The biaxial strain in the (0001) plane that gives Si3N4 (P31c) a chosen minimum direct gap

Calculations with GLLB-SC, run in GPAW, were used to find the biaxial strain in the (0001) plane that brings the minimum direct gap of Si3N4 (P31c) to 7.597 eV, allowing a deviation of 0.030 eV. Structural relaxation was done separately, with PBE, prior to the calculations reported here. Calculations for this entry are available only at -2.25, -1.5, -0.75 and 0 %.

The first run, at -1.5 %, gives 7.779 eV. This is too high, and since a single run does not show which way to go, a second one is made at 0 %, giving 7.357 eV.

A linear estimate from the last two results puts the target near -0.85 %, so the next run is at -0.75 %, the closest setting available, and gives 7.580 eV. The result lies within the allowed deviation from the target, so the search ends after three runs.

The runs described above are listed in the table below in the order in which they were made.

```
strain (%)  minimum direct gap (eV)
-1.5                          7.779
0                             7.357
-0.75                         7.580
```